We search for the strain along [100] under uniaxial stress that gives AuO2 (Cmcm) a uniaxial stress of 4.82 GPa within 0.50 GPa. The uniaxial stress is calculated with PBE+D3(BJ) in VASP. Only the settings -1.6, -0.8, +0.8 and +1.6 % are available for calculation.

At +0.8 %, the first run yields 2.50 GPa. The search has so far given a value that is too low. We used the fact that more stretching needs more tensile stress to choose the next setting. That setting is +1.6 %. The result is 4.95 GPa. This is within the tolerance. The search is complete.